Target: a band gap of 5.8 eV, within 0.2 eV, among 14 crystals of three elements. Candidates are computed one by one using HSE03 in VASP 6.6.1. Structures were relaxed beforehand with PBEsol. Listed below is the mean atomic mass of each candidate, already known:

| candidate | mean atomic mass (u) |
|---|---|
| TiTl2F6 (P-3m1) | 63 |
| PdPtTe4 (P2_1/c) | 135 |
| CrCuTe2 (P-3m1) | 93 |
| HgZnTe2 (P-4m2) | 130 |
| CsAu2Br3 (Cmcm) | 128 |
| ZnCdTe2 (R3m) | 108 |
| TaSbO5 (Amm2) | 55 |
| InTlSe2 (I4/mcm) | 119 |
| Cr2CdS4 (spinel) | 49 |
| Mg3Te2Se (P-6m2) | 68 |
| Sc3GaO6 (R-3) | 30 |
| Mg3SeO2 (P-3m1) | 31 |
| Li3BiS3 (R3c) | 47 |
| Pb4Se3S (Imma) | 137 |

Earlier results for crystals of three elements show that those with a higher mean atomic mass mostly have a smaller band gap, which guides the choice.

1. Starting with ZnCdTe2, the band gap comes out as 1.5 eV.
2. Below the target, hence Sc3GaO6 next, whose mean atomic mass of 30 u is lower. Result: 5.9 eV.

That matches 5.8 eV within tolerance, and this crystal is the one looked for, found after two runs.